Search over share of C replaced by Si for a set mean nearest-neighbour distance in C (diamond)

Aim: find the share of C replaced by Si at which C (diamond) has a mean nearest-neighbour distance of 1.7413 Å, within 0.0400 Å. The runs use MACE-MPA-0 in MACE. Worth bearing in mind that runs are limited to 0, 37.5, 50, 87.5 and 100 %.

We begin at 100 %, which gives 2.3675 Å. As the opening run used the end-most setting and the result was too high, the search can only go one way from here. 87.5 % gave 2.1245 Å. The last two runs, joined by a straight line, point to roughly 68 %. Running at 50 %, the nearest available, gives 1.8994 Å. A straight line through the last two runs reaches the target at about 24 %. The nearest setting available is 37.5 %, which gives 1.7507 Å. Inside the tolerance, so no further runs are needed. Four runs in all.